This section looks for the strain along [0001] under uniaxial stress that gives GaInO3 (P6_3/mmc) a volume per atom of 11.98 Å³, allowing a tolerance of 0.01 Å³. The calculations were carried out with PET-OMat-S in UPET. For this part of the report, the only settings that could be modelled were -1.6, -0.8, 0, +0.8 and +1.6 %.

I started at 0 %, which gives 12.01 Å³. It is known that stretching a crystal usually gives it more volume. As the result up to this point was too high, this pointed towards -0.8 %, which gave 11.98 Å³. This is close enough to 11.98 Å³ to meet the tolerance, and so the search ended.